At which biaxial strain in the (001) plane does the volume per atom of Al3Cu2Ag2 (I4mm) reach 14.59 Å³, within 0.01 Å³? Calculations with r2SCAN in VASP 6.6.1 answer this. Only the values -0.5, 0, +0.5 and +1 % can be sampled in the calculations.

We start at 0 %. The result is 14.55 Å³.

The value so far is too low. We know that stretching a crystal usually gives it more volume. The next run therefore used +0.5 %. It gave 14.59 Å³. The result is within the tolerance, so the search stops. In total we made two runs.